For TiH2 (fluorite), the biaxial strain in the (110) plane is sought at which its volume per atom comes to 7.032 Å³, within 0.004 Å³, by means of PBEsol calculations performed with CP2K. Calculations are available only at -2.25, -1.5, -0.75 and 0 %, so the answer can be given only in terms of these settings.

The first run, at -1.5 %, gives 6.987 Å³. The value obtained so far is too low, and since stretching a crystal usually gives it more volume, the next run was placed at -0.75 %, which gave 7.018 Å³.

The direction was right but the step was too small, so the search moves on to 0 %, where the result is 7.030 Å³. This lies within the tolerance of the target, and the search therefore ends here.